# The density of states near the Fermi level of films with (010) faces that contain germanium and selection of a candidate with the target value

A crystal with a density of states near the Fermi level of 0.33 states/eV per atom, within 0.02 states/eV per atom, was searched for among 9 films with (010) faces that contain germanium. To this end, the density of states near the Fermi level was computed with GPAW, using PBEsol, for one candidate at a time. The following table lists the candidates together with their mean nearest-neighbour distance, taken from earlier calculations.

| candidate | crystal structure | film | mean nearest-neighbour distance (Å) |
|---|---|---|---|
| Si2GeSnC2(010) | Cm | 5.1 Å | 1.986 |
| NiGe(010) | Pnma | 6.9 Å | 2.318 |
| SiGeSn2(010) | – | 8 Å, Sn at the surface | 2.597 |
| NiPdGe2(010) | P2_1/m | 7.0 Å | 2.354 |
| ScGe(010) | Cmcm | 10.0 Å | 2.705 |
| CoPtSiGe(010) | Pmc2_1 | 18.1 Å | 2.311 |
| TaW2Si4Ge2(010) | Cm | 6.9 Å | 2.562 |
| Si3Ge3PbC(010) | Cm | 7.7 Å | 2.158 |
| Co2Ge(010) | Pnma | 7.6 Å | 2.353 |

Among films with (010) faces that contain germanium, a larger mean nearest-neighbour distance has been found in earlier results to go mostly with a higher density of states near the Fermi level, and the selection was guided accordingly.

For ScGe(010), the first candidate, the density of states near the Fermi level was calculated as 0.55 states/eV per atom.

A crystal with a smaller mean nearest-neighbour distance was required, since the result was too high. For TaW2Si4Ge2(010), with 2.562 Å, the calculation yielded 0.70 states/eV per atom.

The result for TaW2Si4Ge2(010) moved away from the target, contrary to the rule of thumb, which indicates that the mean nearest-neighbour distance is not the only factor. The search was nevertheless continued. A crystal with a smaller mean nearest-neighbour distance was required, since the result was too high. For CoPtSiGe(010), with 2.311 Å, the calculation yielded 0.32 states/eV per atom.

Since this result lies within the tolerance, the search was concluded with this crystal.